Finding the biaxial strain in the (001) plane that gives AlSb (zinc blende) a chosen band gap

Calculations with G0W0@PBE in ABINIT are used to find at which biaxial strain in the (001) plane the band gap of AlSb (zinc blende) equals 1.397 eV, within 0.020 eV. The calculations start from structures that had already been relaxed with r2SCAN. Calculations are available only at 0, +1, +2 and +3 %.

At 0 %, the first calculation gives 1.696 eV. The search began at the end of the range of settings, where the result came out too high. This leaves settings on one side only. With +1 % the calculation gives 1.554 eV. By a linear estimate from the last two runs, the target lies at about +2.1 %. The closest setting that can be used is +2 %, and it gives 1.404 eV. The target is reached within the tolerance, and the search finishes here.